# Biaxial strain in the (001) plane required for a target volume per atom in Ba2GeSnO6 (P4/mmm)

Calculations with rigid-ion Morse in LAMMPS 22 Jul 2025 determine the biaxial strain in the (001) plane at which Ba2GeSnO6 (P4/mmm) has a volume per atom of 12.869 Å³, to within 0.030 Å³. The available settings are limited to -1.2, 0, +1.2 and +2.4 %.

The search begins at 0 %, with a result of 13.046 Å³.

The value is too high. Since stretching a crystal usually gives it more volume, the next setting is −1.2 %, which gives 12.880 Å³.

The target is 12.869 Å³, and this result is within tolerance. The search ends after two runs.